At which pressure does the elastic constant C33 of SnS2 (CdI2 type) come to 85.8 GPa, within 3.0 GPa? Calculations with PBE+D3(BJ), run in Quantum ESPRESSO 7.5, are used to settle this. The available settings are 0, 1.5, 3, 4.5 and 6 GPa, and runs at any other setting are not possible.

Starting at 0 GPa, the workflow obtains 31.0 GPa. With the starting setting at the edge of what is available and its result below the target, the search can only proceed in one direction. It moves to 3 GPa, where the calculation returns 62.4 GPa.

The last step moved the value in the right direction but not far enough, so the next run goes further, to 4.5 GPa, and gives 74.2 GPa. Following a straight line through the previous two runs, the target should lie near 6.0 GPa. The nearest setting that can be used is 6 GPa, and it yields 85.5 GPa. The value is close enough to the target, and the workflow ends the search at this point.